# The share of Ga replaced by Al required for a given mean nearest-neighbour distance of Ga2O3 (R-3c)

Calculations with PET-MAD-S 1.6 in UPET are used to find the share of Ga replaced by Al at which the mean nearest-neighbour distance of Ga2O3 (R-3c) comes to 1.926 Å, allowing a deviation of 0.004 Å. It should be understood that results can be obtained solely at 0, 25, 50, 75 and 100 %.

At 50 %, the starting point, the result is 1.880 Å. The result lies below the target. To establish which way to move, a second run is made at 100 %, yielding 1.857 Å.

The last step went in the wrong direction, so the next run is made on the other side, at 0 %. It gives 1.927 Å. The deviation from the target is within the tolerance, and the search ends here.

The runs described above are listed below in the order in which they were carried out.

```
share replaced (%)  mean nearest-neighbour distance (Å)
50                                                1.880
100                                               1.857
0                                                 1.927
```